## Finding the pressure that gives Zr4HfO10 (R-3m) a target band gap

The band gap of Zr4HfO10 (R-3m) should come to 3.96 eV, within 0.01 eV. I search over the pressure, with r2SCAN in the unnamed plane-wave code. Runs are possible at 0, 5, 10, 15 and 20 GPa only.

I start at 20 GPa. It gives 4.11 eV. I started at one end of the available settings and the value was too high. Every remaining setting lies on one side. With 15 GPa the value is 4.07 eV. Drawing a straight line through the last two results, I expect the target at about 1.2 GPa. At 0 GPa, the nearest setting, the result is 3.91 eV. From a straight line through the last two runs: about 4.7 GPa. Next run at 5 GPa, the closest I can use. Result: 3.97 eV. That is within the tolerance, so I stop here.